### Searching crystals that contain niobium for a wanted minimum direct gap

Here we search among 11 crystals that contain niobium for one with a minimum direct gap of 2.7 eV, within 0.1 eV. Each candidate is calculated in turn with PBEsol in Quantum ESPRESSO. From earlier calculations, the formation energy of each candidate is already known, and the table below lists these values.

<table>
<tr><th>candidate</th><th>formation energy (eV/atom)</th></tr>
<tr><td>Nb2GeO6 (P-3m1)</td><td>-2.207</td></tr>
<tr><td>NbBiO4 (Cmmm)</td><td>-2.019</td></tr>
<tr><td>Na3TaNb2O9 (Cm)</td><td>-2.602</td></tr>
<tr><td>CsNbO3 (P4mm)</td><td>-2.541</td></tr>
<tr><td>NbCuO3 (Cc)</td><td>-1.960</td></tr>
<tr><td>NbNO (P2_1/c)</td><td>-1.903</td></tr>
<tr><td>Sc2TaNbO8 (P2)</td><td>-3.229</td></tr>
<tr><td>K2NbVO6 (Fm-3m)</td><td>-2.408</td></tr>
<tr><td>NaNbS3 (R3c)</td><td>-0.928</td></tr>
<tr><td>Na2TaNbO6 (Pm)</td><td>-2.629</td></tr>
<tr><td>NbGaPt (half-Heusler)</td><td>-0.604</td></tr>
</table>

To choose the next candidate, we rely on a trend seen in earlier results for crystals that contain niobium: a higher formation energy mostly comes with a smaller minimum direct gap.

1. K2NbVO6 goes first, with a minimum direct gap of 0.6 eV.
2. The value is too low. Sc2TaNbO8 has a lower formation energy, namely -3.229 eV/atom, so it comes next, giving 3.7 eV.
3. To bring the result down, we choose CsNbO3, whose formation energy is higher at -2.541 eV/atom. The calculation gives 2.6 eV.

With this result inside the tolerance, the search has found its crystal after three runs.